To find a bulk modulus of 26.7 GPa, within 5.0 GPa, among 9 crystals of four elements, I ran PET-MAD-S 1.6 calculations in UPET for one candidate after another.

The table below gives the volume per atom of the candidates, taken from earlier calculations.

```
candidate   structure  volume per atom (Å³)
K2Na2PBr         P4mm                 30.80
Al2InSbP2        P3m1                 25.01
Li2YTe2F         Cmmm                 26.84
AlCuSn2P4         I-4                 22.10
ScGa2In3N6         Cm                 13.92
Zr2Si3GeN8        R3m                 10.40
TiNbAlC         P-6m2                 14.11
ScHfV2W2         Imm2                 17.36
YAlGa2N4           Cm                 12.73
```

For crystals of four elements, previous results indicate that the volume per atom and the bulk modulus tend to move in opposite directions: where the volume per atom is larger, the bulk modulus is mostly lower. This informs the order of candidates. The calculation for Al2InSbP2, the first candidate, gives 63.6 GPa. That is too high, so the next candidate should have a larger volume per atom: K2Na2PBr, at 30.80 Å³. It gave 16.5 GPa. Draw a straight line through the last two points. It reaches the target at a volume per atom of roughly 29.55 Å³. Li2YTe2F, at 26.84 Å³, is the closest match left. It gives 42.7 GPa. I have to report that the search did not turn up the crystal. From the data collected so far, and following the selection rule, its volume per atom ought to lie between 26.84 Å³ and 30.80 Å³. No candidate that has not yet been tried sits in that window. For reference, the closest result was 16.5 GPa for K2Na2PBr.